The aim is a maximum zone-centre phonon frequency without LO shift of 354.7 cm⁻¹ for GeSnSe2S2 (single layer), within 2.0 cm⁻¹, and the setting to vary is the biaxial strain in its plane. Each run is a PBEsol calculation in GPAW. For this question I work with the settings -2.4, -1.2, 0, +1.2 and +2.4 % only, because those are the ones at which a run can be done.

At +1.2 % I obtain 338.4 cm⁻¹. The result lies below the target, and a second run is needed to find the direction. At 0 % it comes out at 346.3 cm⁻¹. If the value changed linearly, the target would be reached at about −1.3 %. The closest available setting is −1.2 %. It gives 354.3 cm⁻¹. That meets the target 354.7 cm⁻¹ within the tolerance, and I stop.